Picking out a crystal of wanted minimum direct gap from crystals of two elements

The goal is a minimum direct gap of 2.600 eV, within 0.200 eV, among 12 crystals of two elements. Each candidate is calculated in turn, using r2SCAN+D3(BJ) in VASP. Geometries were relaxed with r2SCAN before the runs reported here.

The candidates and their known mean atomic masses are as follows.

| candidate | structure | mean atomic mass (u) |
|---|---|---|
| NaH | rock salt | 12.0 |
| ZnTe | wurtzite | 96.5 |
| AlAs | zinc blende | 51.0 |
| ZnTe | zinc blende | 96.5 |
| AlN | wurtzite | 20.5 |
| MgS | P6_3mc | 28.2 |
| InI | Cmcm | 120.9 |
| AlN | zinc blende | 20.5 |
| Sn3N4 | Fd-3m | 58.9 |
| Sn3N4 | P6_3/m | 58.9 |
| BaO2 | I4/mmm | 56.4 |
| ZnTe | P6_3mc | 96.5 |

The choice is guided by earlier results for crystals of two elements: where the mean atomic mass is higher, the minimum direct gap is mostly smaller.

A first run on ZnTe (P6_3mc) yields 1.804 eV. With the result too low, we turn to Sn3N4 (Fd-3m), which has a lower mean atomic mass (58.9 u). Result: 0.932 eV. With Sn3N4 (Fd-3m), the value moved away from the target despite the rule of thumb. Since mean atomic mass does not settle it alone, the search continues. With the result too low, we turn to AlN (wurtzite), which has a lower mean atomic mass (20.5 u). Result: 4.919 eV. A linear estimate based on the last two results gives a mean atomic mass of about 42.8 u. Of the remaining crystals, AlAs is closest at 51.0 u, and its result is 2.607 eV. With this result, the crystal that was looked for is found after four runs.